### Crystals of space group Cm that contain phosphorus screened by formation energy

This search looked among 11 crystals of space group Cm that contain phosphorus for one with a formation energy of -0.36 eV/atom, within 0.03 eV/atom. Candidates were calculated one after another using PBE in the unnamed plane-wave code.

Before the search, the volume per atom of each candidate was already known from earlier calculations:

```
candidate    volume per atom (Å³)
Al2SbAs2P                    25.1
ScBP2                        15.9
Al2GaP3                      20.9
Y2TaPO8                      11.8
In4BiSbP2                    32.1
AlGa3SbAsP2                  23.6
Ca2Be4AsP3                   16.4
Ga3SbAsPN2                   18.2
Al3GaAsP3                    21.5
Cd2Sn2AsP3                   27.1
Al6As5P                      23.0
```

For crystals of space group Cm that contain phosphorus, earlier results indicated that the formation energy is mostly higher where the volume per atom is larger. This was used to pick candidates.

The search started from Al2SbAs2P, which gave -0.17 eV/atom.

To bring the value down, a smaller volume per atom was needed. Al6As5P, with a volume per atom of 23.0 Å³, came next and gave -0.51 eV/atom.

A straight line through the last two results put the target at a volume per atom of about 23.9 Å³. Of the crystals left, AlGa3SbAsP2 came nearest (23.6 Å³), and it gave -0.32 eV/atom.

No crystal was found. Over three runs, the computed values, together with the search rule, narrowed the expected volume per atom to the range from 23.0 Å³ to 23.6 Å³. No untried candidate lay in this range. The closest computed value was -0.32 eV/atom, for AlGa3SbAsP2.